Cu2ZnSnSe4 (I-42m): the biaxial strain in the (110) plane required for a given maximum zone-centre phonon frequency without LO shift

For Cu2ZnSnSe4 (I-42m), the biaxial strain in the (110) plane was sought at which the maximum zone-centre phonon frequency without LO shift equals 225 cm⁻¹, within 1 cm⁻¹. The answer was obtained from r2SCAN calculations in the unnamed plane-wave code. Calculations are restricted to the settings -2, -1, 0, +1 and +2 %, and no others can be run.

A first run was made at 0 % and gave 228 cm⁻¹.

Too high a value was obtained, and one run does not show which way to go. A second run at +2 % gave 222 cm⁻¹.

A straight line through the last two runs reaches the target at about +1.0 %. The nearest available setting, +1 %, was run next and gave 225 cm⁻¹.

The tolerance is met by this value, so the search was concluded.